How the mean nearest-neighbour distance of ZnF2 (rutile) responds to pressure

The target is a mean nearest-neighbour distance of 1.948 Å for ZnF2 (rutile), with a tolerance of 0.003 Å. The setting varied is the pressure. Each run uses PET-MAD-S 1.6 in UPET. The set of possible settings was limited to 0, 3, 6, 9 and 12 GPa.

Run one is at 0 GPa, with a result of 2.018 Å.

The result so far is too high. It is known that pressure usually brings the atoms closer together. The next run therefore uses 6 GPa. It gives 1.974 Å.

By a linear estimate, the target lies at roughly 9.5 GPa. The run is made at 9 GPa, the nearest available setting. It returns 1.957 Å.

Moving further in the same direction, we run at 12 GPa. It returns 1.941 Å.

No setting meets the target of 1.948 Å. The neighbouring settings 9 GPa and 12 GPa give results on either side of it, but neither lies within the tolerance. The closer of the two is 12 GPa, with 1.941 Å. A straight line between the two results reaches the target at about 10.7 GPa.